At which pressure does the band gap of LiSn2BiO6 (R3) come to 3.36 eV, to within 0.02 eV? Calculations with HSE06@PBE in GPAW 26.7.0 are used to answer this. Relaxation of the crystal structures had been carried out beforehand with PBEsol. Calculations are available only at the following settings: 0, 2, 4, 6 and 8 GPa.

At 0 GPa, the initial calculation yields 3.04 eV. At the extreme setting used first, the value was too low. This leaves only the settings on one side to be tried. The run at 4 GPa gives 3.21 eV. Linear estimation from the two latest results suggests a setting of about 7.5 GPa. The nearest one available, 8 GPa, returns 3.36 eV. The deviation from the target is within the tolerance, and the search stops here.

A complete list of the runs, arranged in the order in which they were made, is given in the table below.

<table>
<tr><th>pressure (GPa)</th><th>band gap (eV)</th></tr>
<tr><td>0</td><td>3.04</td></tr>
<tr><td>4</td><td>3.21</td></tr>
<tr><td>8</td><td>3.36</td></tr>
</table>